At which pressure does the volume per atom of LaLuMgO4 (I4mm) come to 11.754 Å³, within 0.040 Å³? Calculations with r2SCAN in VASP are used to answer this. Only the following settings can be computed: 0, 3, 6, 9 and 12 GPa.

The first run, at 3 GPa, gives 12.317 Å³. So far the result is too high. It is known that pressure lowers the volume per atom. This points to 9 GPa as the next setting, and it gives 11.915 Å³. The linear estimate from the last two runs is about 11.4 GPa. The closest setting that can be run is 12 GPa, and it gives 11.739 Å³. The result lies close enough to the target of 11.754 Å³, so no further run is needed.